We look for an elastic constant C11 of 44 GPa, within 10 GPa, among 13 crystals that contain boron. Each candidate gets its own PET-OMat-S calculation in UPET.

We start from earlier calculations of the volume per atom. The table gives it for every candidate.

```
candidate  structure  volume per atom (Å³)
SrB6           Pm-3m                 10.55
AlBSbAs          R3m                 21.15
Al2B3As5         R3m                 17.61
LaMo2B2       I4/mmm                 15.99
Ni5B          I4/mmm                 10.38
GaIn2BBi4       P3m1                 33.68
YAg2B2C       I4/mmm                 13.82
ZrB        rock salt                 14.75
InAg2BSe4        I-4                 24.15
MgFe2B2       I4/mmm                  9.98
GaB2SbAs2      I-4m2                 18.56
Al3GaB2N6       P31m                  9.10
LiInB2C2       P-3m1                 10.12
```

For crystals that contain boron, volume per atom and elastic constant C11 mostly move in opposite directions in earlier results. A larger volume per atom thus points to a lower elastic constant C11. This rule is limited to crystals that contain boron.

The search begins with GaB2SbAs2. The result is 174 GPa.

Too high. Next comes InAg2BSe4, whose volume per atom is larger at 24.15 Å³. Its result is 73 GPa.

Since the result is too high, the next choice is GaIn2BBi4, with a larger volume per atom of 33.68 Å³. The calculation gives 49 GPa.

This is within the tolerance. The search is complete.